Calculations with PBEsol in VASP serve to determine the biaxial strain in the (001) plane at which MgAlMo4 (C2/m) reaches a volume per atom of 16.286 Å³, within 0.040 Å³. Calculations can be carried out only at the following settings: -2.4, -1.2, 0, +1.2 and +2.4 %.

Starting at 0 %, the result is 15.885 Å³. It is known that stretching a crystal usually gives it more volume. With the current value too low, the search moves to +1.2 %, and the run returns 16.083 Å³. Drawing a straight line through the last two results points to about +2.4 %. At +2.4 %, the nearest setting available, the result is 16.279 Å³. That result lies within the tolerance, so the search stops here after three runs.